Search for a target electron affinity among films with (100) faces that contain sulfur

A crystal with an electron affinity of 4.576 eV within 0.050 eV is sought among 8 films with (100) faces that contain sulfur. The calculations, performed one candidate at a time, employ PBE in Quantum ESPRESSO.

Previously calculated values of the band gap are available for all candidates and are reported in the table that follows.

```
candidate        crystal structure                   film  band gap (eV)
Rb2S3(100)                  Cmc2_1                  3.8 Å           1.56
Zr3S2O4(100)                     –  7 Å, S at the surface           1.40
Zn5TeSe2S2(100)              I-4m2                  6.1 Å           1.46
In2SeS(100)                 Pmn2_1                  6.1 Å           0.70
Pb4TeS3(100)                  C2/m                  7.1 Å           0.45
Cd3TeSeS(100)                 Imm2                  6.6 Å           1.20
Pb3SeS2(100)                  Imm2                  8.6 Å           1.21
CdHgS2(100)                 Pmn2_1                  8.5 Å           1.31
```

The choice of the next candidate is informed by earlier results for films with (100) faces that contain sulfur, in which the electron affinity tends to be smaller where the band gap is larger. We begin with Rb2S3(100), for which the electron affinity comes out as 2.924 eV. With the result too low, In2SeS(100) is selected for its smaller band gap (0.70 eV). Its calculated value is 4.610 eV. This crystal is therefore the one sought, and the search ends after two runs.